Locating, among films that contain aluminium, a crystal of given ionisation energy

Among 11 films that contain aluminium, I looked for one with an ionisation energy of 8.22 eV within 0.07 eV, calculating the ionisation energy with PBE0@PBE in GPAW for one candidate at a time. Before these calculations, I had relaxed all structures with PBE. Table 1 lists the band gap of each candidate, taken from earlier calculations.

```
candidate,crystal structure,film,band gap (eV)
GaAlSb2(11-20),P3m1,8.8 Å,2.08
Al2BN3(100),Cmc2_1,4.5 Å,3.60
Ga3AlAs4(11-20),P3m1,6.1 Å,2.17
Al2O3(110),C2/m,11.4 Å,5.78
Al3As2P(11-20),P3m1,4.0 Å,3.47
AlB2N3(100),I-4m2,6.8 Å,3.57
AlH3(11-20),R-3c,4.5 Å,4.83
AlGaIn2N4(11-20),P3m1,8.4 Å,2.46
AlB2P3(110),Cmc2_1,5.2 Å,2.26
AlGa2InP4(010),Cm,9.9 Å,2.41
Al2GaB3P3N3(10-10),P31m,9.6 Å,3.05
```

Among films that contain aluminium, a larger band gap has in earlier calculations mostly gone together with a higher ionisation energy, and I relied on this to choose the next candidate.

The first candidate was Al2BN3(100), for which I obtained an ionisation energy of 5.74 eV. The result lies below the target, which calls for a larger band gap. I took Al2O3(110), at 5.78 eV, and its calculation gave 8.21 eV. This matches the target of 8.22 eV within the tolerance, so the search ended here after two runs.